The target is a mean nearest-neighbour distance of 2.094 Å for TiN (rock salt), with an accepted deviation of 0.001 Å. The required pressure is found from a series of PET-OMAD-S calculations in UPET 0.3.1. Runs are possible at the following settings only: 0, 3, 6 and 12 GPa.

A first calculation at 0 GPa yields 2.101 Å.

So far the result is too high. It is known that pressure usually brings the atoms closer together. The search is therefore moved to 3 GPa, and 2.094 Å is obtained.

With this result inside the tolerance, the search is complete after two runs.